At which biaxial strain in the (0001) plane does the volume per atom of MgZn3Se4 (P3m1) come to 25.38 Å³, within 0.08 Å³? We answer this with PBE calculations in VASP 6.6.1. Calculations are available only at 0, +1.5, +3 and +4.5 %.

We begin at +4.5 %, which gives 25.94 Å³. It is known that stretching a crystal usually gives it more volume. As the result was too high, the search moved to +1.5 % and obtained 24.92 Å³.

A straight line through the two most recent points meets the target near +2.9 %. The run at +3 %, the nearest possible setting, yields 25.43 Å³. The result meets the target of 25.38 Å³ within the tolerance, ending the search after three runs.